For SrCaTi2O6 (P4/mmm), the pressure is sought at which the mean nearest-neighbour distance equals 2.093 Å to within 0.001 Å. The runs were made in VASP 6.6.1 with r2SCAN. Only the settings 0, 1.5, 3 and 6 GPa are available for the runs.

A first run was made at 3 GPa, giving 2.085 Å. With the value so far being too low, the search is moved towards 0 GPa, because pressure usually brings the atoms closer together. This run gives 2.096 Å. The linear estimate based on the last two runs is about 0.8 GPa. Since 1.5 GPa is the nearest available setting, it was chosen, giving 2.091 Å. Between the neighbouring settings 0 GPa and 1.5 GPa, the results pass the target of 2.093 Å, yet neither is within the tolerance. It is estimated by linear interpolation that the target is reached at about 0.9 GPa. The closest value obtained is 2.091 Å, with 1.5 GPa.